## Search among crystals of space group Cm for a wanted shear modulus

Calculations with SevenNet-l3i5 (SevenNet 0.13.0) were run on one candidate after the other to find which of 9 crystals of space group Cm has a shear modulus of 16.7 GPa, with a tolerance of 1.0 GPa. Earlier calculations provide the mean nearest-neighbour distance of each candidate, as given in the table below.

| candidate | mean nearest-neighbour distance (Å) |
|---|---|
| Mg3HgTeS3 | 2.5415 |
| CsRbGa6 | 2.8765 |
| Mg3ZnSe4 | 2.5429 |
| In2SiSnO7 | 1.8489 |
| MgZnHg3Te5 | 2.7836 |
| SiGe | 2.4010 |
| Sc3Al2InN6 | 2.1544 |
| AlGa4SbAs3P | 2.4677 |
| MnAlGaFeF10 | 1.8793 |

In earlier results for crystals of space group Cm, a larger mean nearest-neighbour distance usually came with a lower shear modulus. Candidates were selected with this in mind. The first candidate is MgZnHg3Te5, with a calculated shear modulus of 13.3 GPa. Below target. Next is Mg3HgTeS3, chosen for its smaller mean nearest-neighbour distance (2.5415 Å), with the result 16.0 GPa. This matches 16.7 GPa within the tolerance, and the search ends with this crystal.